The goal is a minimum direct gap of 1.115 eV for MgHgS2 (P-4m2), with a tolerance of 0.008 eV, and the setting we vary is the pressure. Each run is a PBEsol calculation in VASP 6.6.1. Runs exist for 0, 1, 2 and 4 GPa. Those are the only settings we can pick from.

Starting at 0 GPa, the result is 1.077 eV. So the opening run was at the edge of the range, and it gave too low a value. There is no room to go further out, which means every remaining candidate is on one side. We take 2 GPa next and get 1.156 eV. If we draw a straight line through the last two runs, it reaches the target at about 1.0 GPa. The nearest setting we can use is 1 GPa, and that gives 1.118 eV. This result is within the tolerance, which ends the search.